For CsCaBr3 (cubic perovskite), the strain along [001] under uniaxial stress is sought at which the volume per atom amounts to 35.84 Å³, with a tolerance of 0.02 Å³. Calculations with PBEsol in VASP serve to find it. The settings open to calculation are restricted to -0.5, 0, +0.5 and +1 %.

At 0 %, the first run yields 35.98 Å³. Because the current result is too high and stretching a crystal usually gives it more volume, the search proceeds to -0.5 %. The value found there is 35.85 Å³. With this result the target of 35.84 Å³ is reached within the tolerance, and the search is ended.